The question is at which share of Se replaced by S the density of TaSe2 (CdI2 type) comes to 7.3 g/cm³, within 0.1 g/cm³. It was answered by calculations with PBE+D3(BJ) using GPAW. Results can be obtained at 0, 25, 50, 75 and 100 %, and at no other settings.

Initially, a value of 8.2 g/cm³ was obtained at 50 %. As the value was too high and the direction of change was not yet known, a second run was made at 75 %. It gave 7.8 g/cm³. The last step went in the right direction but not far enough, so the next run was made further on, at 100 %. It gave 7.3 g/cm³. The value agrees with the target of 7.3 g/cm³ within the tolerance, and the search was therefore stopped after three runs.